Picking a crystal by its band gap from crystals of space group I-42m

One of 8 crystals of space group I-42m is wanted whose band gap is 2.12 eV within 0.07 eV. The band gap comes from HSE06 runs in the unnamed plane-wave code, one crystal per run. The mean atomic mass of each candidate, known beforehand, is listed below.

<table>
<tr><th>candidate</th><th>mean atomic mass (u)</th></tr>
<tr><td>CdCu2GeTe4</td><td>102.8</td></tr>
<tr><td>ZnAg2SnS4</td><td>66.0</td></tr>
<tr><td>CdCu2SiTe4</td><td>97.2</td></tr>
<tr><td>CdAg2GeTe4</td><td>113.9</td></tr>
<tr><td>CdAg2SiS4</td><td>60.6</td></tr>
<tr><td>Zn2AlAuTe4</td><td>108.1</td></tr>
<tr><td>CdAu2GeTe4</td><td>136.2</td></tr>
<tr><td>AlCu2AgTe4</td><td>96.5</td></tr>
</table>

Among crystals of space group I-42m, a higher mean atomic mass has mostly gone with a smaller band gap in earlier results, and the search uses this.

CdCu2GeTe4 comes first and gives 0.75 eV. The result is below the target. We move to a lower mean atomic mass and take CdAg2SiS4 (60.6 u), which gives 2.09 eV. The crystal fits the target 2.12 eV. The search is finished.